We sought, among 11 crystals of space group P3m1, a crystal with a minimum direct gap of 1.234 eV to within 0.050 eV. Candidates were calculated one after another with LDA using FLEUR. The structures entering these calculations had been optimized with PBEsol.

For all candidates, the mean atomic mass is known in advance, as listed below.

```json
[
  {"candidate": "NaLi5P2", "mean atomic mass (u)": 14.95},
  {"candidate": "MgZnO2", "mean atomic mass (u)": 30.42},
  {"candidate": "Zn3BeTe4", "mean atomic mass (u)": 89.44},
  {"candidate": "AlGa7P8", "mean atomic mass (u)": 47.68},
  {"candidate": "Cd2PbSeS2", "mean atomic mass (u)": 95.85},
  {"candidate": "NaLi5Sb2", "mean atomic mass (u)": 37.65},
  {"candidate": "Si3SnC4", "mean atomic mass (u)": 31.38},
  {"candidate": "NaLi5As2", "mean atomic mass (u)": 25.94},
  {"candidate": "YInN2", "mean atomic mass (u)": 57.94},
  {"candidate": "Mg2HgTe2Se", "mean atomic mass (u)": 97.23},
  {"candidate": "YAlInN3", "mean atomic mass (u)": 45.45}
]
```

Earlier results establish a tendency within crystals of space group P3m1: those with a higher mean atomic mass mostly have a smaller minimum direct gap. The candidates were chosen with this in mind. The search started with YInN2, whose minimum direct gap comes out as 0.745 eV. To raise the result, we selected a crystal with a lower mean atomic mass: Si3SnC4, at 31.38 u. Its calculation yields 2.565 eV. Fitting a straight line to the last two points, the target corresponds to a mean atomic mass near 50.80 u. AlGa7P8, at 47.68 u, is the nearest candidate left and yields 1.265 eV. With the tolerance met, this crystal is identified as the one sought.